## A search through crystals of three elements for a wanted effective hole mass

In this section I try to find which of 14 crystals of three elements has an effective hole mass of 2.109 mₑ to within 0.060 mₑ, calculating the effective hole mass of one candidate after another with SCAN+rVV10 in VASP. The band gap of each candidate is already known from earlier calculations and is listed in the table below.

\begin{tabular}{lrr}
\hline
candidate & structure & band gap (eV) \\
\hline
Ba4SrO5 & I4/m & 2.4 \\
Mg4Te3S & Cm & 2.4 \\
HgSnS2 & P3m1 & 0.5 \\
GaBN2 & P-4m2 & 3.6 \\
SrHfO3 & I4/mcm & 4.6 \\
TaAgO3 & cubic perovskite & 2.2 \\
ScSiTe3 & P-31m & 0.8 \\
In3AsP2 & P-4m2 & 0.6 \\
AlGeP & P3m1 & 0.9 \\
Al2CO & R-3m & 1.2 \\
AgGaS2 & P3m1 & 1.1 \\
Ba4CaO5 & I4/m & 2.5 \\
Al2CO & I-42d & 2.3 \\
AlGaTe5 & I-4 & 1.4 \\
\hline
\end{tabular}

For crystals of three elements, earlier results indicate that a larger band gap usually goes together with a larger effective hole mass. This helped in deciding which candidate to try.

The first candidate is Ba4CaO5, whose effective hole mass comes out as 0.957 mₑ. Since the result is too low, I chose a crystal with a larger band gap next, namely SrHfO3 (4.6 eV), and it gives 2.148 mₑ. This is close enough to the target of 2.109 mₑ, so this crystal is the one that was sought, found after two runs.